Calculations with PBEsol in VASP 6.6.1 were run for Na6CdSn2 (C2/m) to find the pressure giving a lattice parameter a of 9.910 Å, within 0.030 Å. Only the settings 0, 2, 4 and 6 GPa were accessible to the calculations.

Starting at 0 GPa, the calculation returned 10.222 Å. The next setting followed from physics: pressure usually shortens the lattice parameters. As the value was too high, we ran 4 GPa, which gave 9.690 Å. Drawing a straight line through the last two results gave about 2.3 GPa for the target. The run at 2 GPa, the nearest possible setting, gave 9.892 Å. The value fell within the tolerance around the target of 9.910 Å, which ended the search.

Below, the runs are listed in the order they were made.

```
pressure (GPa)   a (Å)
0               10.222
4                9.690
2                9.892
```